At which biaxial strain in the (001) plane does HfO2 (P4_2/nmc) have a band gap of 4.25 eV? Tolerance 0.04 eV. Runs use r2SCAN in Quantum ESPRESSO 7.5. Relaxation was done separately, with PBEsol. The available settings are 0, +1.5, +3 and +4.5 %. Nothing in between can be run.

Initial setting +1.5 %. Got 4.56 eV. Too high. One run does not show which way to go. Second run at 0 %: 4.78 eV.

From a straight line through the last two results: about +3.6 %. Nearest setting, +3 %, gives 4.24 eV. +3 % works. Value 4.24 eV, on target. Three runs in all.

Full list of runs, in sequence:

| strain (%) | band gap (eV) |
|---|---|
| 1.5 | 4.56 |
| 0 | 4.78 |
| 3 | 4.24 |